The task is to find the thickness of a hydrogen-capped film with (001) faces at which Si (diamond) has an ionisation energy of 5.31 eV, to within 0.03 eV. Calculations with r2SCAN+rVV10, run in VASP, are used for this. The structures used here come from an earlier relaxation with r2SCAN. The admissible settings are 4.1, 5.4, 6.8 and 8.2 Å, and no values between them are computed.

A first calculation at 5.4 Å gives 5.56 eV. The value is too high. To learn which way it moves, a second run is made at 6.8 Å, and the result is 5.47 eV. The last step went in the right direction but not far enough. The next run is at 8.2 Å, further on, and gives 5.31 eV. The target is reached within the tolerance after three runs, and the search ends here.